### Finding the pressure at which Pd2Ru3Si3Ge2 (Cmmm) reaches a given lattice parameter b

For Pd2Ru3Si3Ge2 (Cmmm), the lattice parameter b depends on the pressure. Using r2SCAN+D3(BJ) in the unnamed plane-wave code, we search for the pressure that gives 21.14 Å, within 0.01 Å. Consider only 0, 1.5, 3 and 4.5 GPa, since runs at any other setting are not possible here.

Start with 0 GPa. The result is 21.29 Å.

The current result is too high. It is known that pressure usually shortens the lattice parameters. The search therefore moves to 3 GPa, which gives 21.19 Å.

Drawing a straight line through the last two results puts the target near 4.5 GPa. The closest setting available is 4.5 GPa. It gives 21.14 Å.

The value is accepted. In total, three runs were made.